Task for AuSn (NiAs type): tune the biaxial strain in the (11-20) plane until the in-plane stress hits 0.769 GPa, within 0.100 GPa. All runs use PET-MAD-S 1.6 in UPET. The setup allows runs at -1.6, -0.8, +0.8 and +1.6 % and at no other settings.

We begin with -0.8 %, which yields -0.785 GPa. We know that more stretching needs more tensile stress. With the value too low, the next setting is +0.8 %, and it returns 0.833 GPa. That lies close enough to 0.769 GPa, and the search ends after two runs.